Search among 9 crystals that contain cadmium for an effective electron mass of 0.263 mₑ, within 0.008 mₑ. Each candidate is calculated separately with LDA, using CP2K. From earlier calculations, the band gap of every candidate is known. The values are:

```
candidate,band gap (eV)
Zn2Cd5S7 (R3m),1.0
ZnCd4Se2S3 (Imm2),0.6
MgCdGe2O6 (R3),2.6
Cd4HgS5 (Imm2),0.5
MgCdTe2 (R3m),1.3
Cs2CdPbF6 (Fm-3m),3.3
CaCd2P2 (P-3m1),0.8
ZnCdBr2Cl2 (Cm),2.9
Cd3SeS2 (Cm),0.7
```

Earlier results for crystals that contain cadmium show that those with a larger band gap mostly have a larger effective electron mass. This guides the choice of the next candidate. We start with Cs2CdPbF6. The result is 0.642 mₑ. Since the value exceeds the target, we move to a smaller band gap and take Zn2Cd5S7, whose band gap is 1.0 eV. The result is 0.113 mₑ. To raise the result, MgCdGe2O6 is taken next, with a larger band gap of 2.6 eV. It gives 0.263 mₑ. The tolerance is met, and the search ends with this crystal.